The search covers 10 crystals of three elements and looks for a longitudinal speed of sound of 5.8 km/s, allowing 0.1 km/s. Candidates are calculated singly with PET-OMat-S, using UPET.

Earlier calculations already provide the mean nearest-neighbour distance for every candidate, and these values are collected in the following table.

| candidate | mean nearest-neighbour distance (Å) |
|---|---|
| InNiCu2 (P4/mmm) | 2.649 |
| TiPdSi2 (P2_1/m) | 2.436 |
| Fe2NiPt (Cmmm) | 2.598 |
| Sc3InB (Pm-3m) | 2.540 |
| Fe4Co3Ni (I4/mmm) | 2.454 |
| SiGe3Sn2 (Cm) | 2.528 |
| FeCo2Te4 (C2/m) | 2.565 |
| SiGe3Sn6 (Pm) | 2.648 |
| TiAgPt2 (P-6m2) | 2.721 |
| Pd2RuBi3 (R-3c) | 2.793 |

In earlier results for crystals of three elements, crystals whose mean nearest-neighbour distance is larger mostly have a longitudinal speed of sound that is lower, which serves as a guide for the selection. Starting the search, Pd2RuBi3 is calculated first and gives 3.4 km/s. Since the result lies below the target, a crystal with a smaller mean nearest-neighbour distance is taken next: SiGe3Sn2, at 2.528 Å, which gives 4.4 km/s. This is too low, so the next candidate should have a smaller mean nearest-neighbour distance. The choice is TiPdSi2, whose mean nearest-neighbour distance is 2.436 Å, and it gives 5.8 km/s. With this value the crystal meets the requirement, and no further candidates need to be calculated.